The question here is what biaxial strain in the (001) plane brings the volume per atom of CaCdO2 (P4/mmm) to 14.6 Å³, to within 0.1 Å³. Calculations with PBE in SIESTA 5.4.2 answer it. The runs are limited to the following settings: 0, +1.2, +2.4 and +3.6 %.

Starting at 0 % gives 13.9 Å³. Stretching a crystal usually gives it more volume. Given that the value is too low, +2.4 % is the sensible next setting, and it gives 14.3 Å³.

Drawing a straight line through the last two results puts the target near +4.2 %. I ran the nearest setting, +3.6 %, and got 14.6 Å³. Good enough. The search ends here, after three runs in total.